# The defect formation energy of silver vacancies and the search for a target value

Among 12 silver vacancies, one with a defect formation energy of 0.65 eV, within 0.02 eV, is sought. Candidates are calculated one at a time with PET-OMAD-S in UPET. From earlier calculations, the maximum shift of a host atom of every candidate is already known.

| candidate | crystal structure | defect | max. shift of a host atom (Å) |
|---|---|---|---|
| LiAg2 | P2/m | Ag vacancy (next to 10 Ag and 2 Li), cell of 23 atoms | 0.06 |
| Cu2Ag10Sn3Sb | Pm | Ag vacancy (site 6 of 10), cell of 31 atoms | 0.11 |
| ZrAg | P4/nmm | Ag vacancy, cell of 31 atoms | 0.06 |
| AlAg | Pm | Ag vacancy (site 4 of 4), cell of 31 atoms | 0.09 |
| In4CuAg | I422 | Ag vacancy, cell of 23 atoms | 0.14 |
| MgAgSb | P4/nmm | Ag vacancy, cell of 23 atoms | 0.13 |
| Ag3Au | I4/mmm | Ag vacancy (site 1 of 2), cell of 31 atoms | 0.05 |
| ScZrAgS4 | Imma | Ag vacancy, cell of 27 atoms | 0.08 |
| In2Ag9Sn | Cmmm | Ag vacancy (site 2 of 4), cell of 23 atoms | 0.11 |
| TiAg | P4/nmm | Ag vacancy, cell of 31 atoms | 0.07 |
| ZnAg | CsCl type | Ag vacancy, cell of 31 atoms | 0.15 |
| MgAg | R-3m | Ag vacancy, cell of 31 atoms | 0.08 |

Within silver vacancies, maximum shift of a host atom and defect formation energy mostly move in opposite directions in earlier results, with a larger maximum shift of a host atom giving a lower defect formation energy. This guides which candidate comes next.

First up is the Ag vacancy in Ag3Au, with a result of 0.94 eV. Too high, so the search moves to a larger maximum shift of a host atom. The Ag vacancy in AlAg, at 0.09 Å, gives 0.66 eV. This crystal meets the target within the tolerance, which ends the search.